Goal: find which of 9 crystals of space group Cmc2_1 comes to a minimum direct gap of 5.912 eV, within 0.100 eV. I ran HSE06 in VASP, one candidate after another.

The volume per atom of each candidate is already known from earlier calculations, and I list it in the table below.

| candidate | volume per atom (Å³) |
|---|---|
| LaTaO4 | 13.681 |
| Mg2PN3 | 10.701 |
| BaCaSnO4 | 15.084 |
| Si2N2O | 11.880 |
| K2S3 | 28.031 |
| Si3GeC2 | 13.101 |
| BaSnPbO4 | 16.213 |
| Ag2GeS3 | 22.617 |
| BaSrSnO4 | 15.628 |

Earlier results for crystals of space group Cmc2_1 show that those with a larger volume per atom mostly have a smaller minimum direct gap. I used this to guide the choice.

1. I started with BaCaSnO4, which gives 4.498 eV.
2. That is too low, so next is a crystal with a smaller volume per atom: Mg2PN3, with 10.701 Å³. It gives 5.845 eV.

The result for Mg2PN3 is 5.845 eV, close enough to 5.912 eV. Done after two runs.